At which biaxial strain in the (111) plane does the strain normal to the plane of Si3N4 (I-43d) reach -0.40 %, within 0.04 %? This section answers the question with PBE calculations in VASP. Calculations are available only at -1, -0.5, +0.5 and +1 %.

A first calculation at -1 % yields 0.44 %. It is known that a crystal that is stretched in a plane usually gets thinner across it. Given a result that is too high, the search continued with -0.5 %, which gave 0.21 %. A straight line through the last two runs reaches the target at about +0.83 %. The nearest available setting is +1 %, which gives -0.41 %. The value falls within the tolerance, which ends the search after three runs.